Search for a target maximum zone-centre phonon frequency without LO shift among crystals that contain lithium

This entry documents a search among 15 crystals that contain lithium for a maximum zone-centre phonon frequency without LO shift of 783.47 cm⁻¹ (tolerance 20.00 cm⁻¹), evaluating candidates individually with MACE-MPA-0 in MACE.

For reference, the bulk moduli of the candidates, taken from earlier calculations, are as follows.

```
candidate	bulk modulus (GPa)
NaLiAl2O4 (C222_1)	81.94
NaLiCu2O4 (P-1)	68.73
CaLi4ZnSn2 (R-3m)	27.16
LiAg7O4 (R-3m)	58.74
Li2ZrMoO6 (R3)	98.60
Li2LuMg (Heusler)	32.21
LiGaAgPt (F-43m)	97.82
LiAlTe2 (R3m)	28.83
LiTi2BiO6 (P4/mmm)	168.63
LiCrRu2 (Heusler)	161.14
BaLi4N2 (I4_1/amd)	44.65
LiCuBi2S6 (R3)	57.17
LiRePb2O6 (Fm-3m)	78.96
LiCu7O4 (C2/m)	102.02
LiBiO3 (R-3c)	104.91
```

Earlier results for crystals that contain lithium show that those with a higher bulk modulus mostly have a higher maximum zone-centre phonon frequency without LO shift. This guides the choice of the next candidate.

The first candidate is NaLiCu2O4, with a maximum zone-centre phonon frequency without LO shift of 625.02 cm⁻¹.

Since the result is below target, LiCu7O4 is chosen for its higher bulk modulus of 102.02 GPa. It gives 723.43 cm⁻¹.

This result is too low. A crystal with a higher bulk modulus is therefore next. This is LiBiO3, with a bulk modulus of 104.91 GPa. It gives 634.80 cm⁻¹.

LiBiO3 moved the result away from the target, showing that the bulk modulus is not all that matters. Since the result is below target, LiCrRu2 is chosen for its higher bulk modulus of 161.14 GPa. It gives 420.07 cm⁻¹.

Contrary to the tendency assumed, LiCrRu2 gives a result further from the target. Other factors besides the bulk modulus evidently play a part. Since the result is below target, LiTi2BiO6 is chosen for its higher bulk modulus of 168.63 GPa. It gives 784.64 cm⁻¹.

This crystal is the one that was sought, and the search ends here.